We seek the biaxial strain in the (001) plane at which the density of KNbO3 (cubic perovskite) comes to 4.72 g/cm³, within 0.02 g/cm³. Each run is a calculation with PBEsol in VASP. Only the settings -2, -1, 0, +1 and +2 % can be computed.

A first calculation at −2 % gives 4.88 g/cm³.

The current value is too high. Since stretching a crystal usually lowers its density, the setting should move accordingly. The next run uses 0 %. Its value is 4.72 g/cm³. With this result the target is met within the tolerance. In total the search took two runs.